Using PBEsol in the unnamed code, runs on Ti2InC (P6_3/mmc) are made at several values of biaxial strain in the (0001) plane until the basal-plane phonon-limited resistivity at 300 K comes to 9.2 μΩ cm, within 0.1 μΩ cm. The accessible settings are limited to -1, 0, +1 and +2 %, and the answer is therefore confined to these values.

A first calculation was made at 0 %. It gave 8.6 μΩ cm. As the value is too low and the direction is not yet known, a second point was calculated at +2 %. The result was 9.3 μΩ cm. The result agrees with the target of 9.2 μΩ cm within the tolerance, so no further runs are needed. The search took two runs. Interpolating between the runs, exactly 9.2 μΩ cm would be reached at about +1.71 %.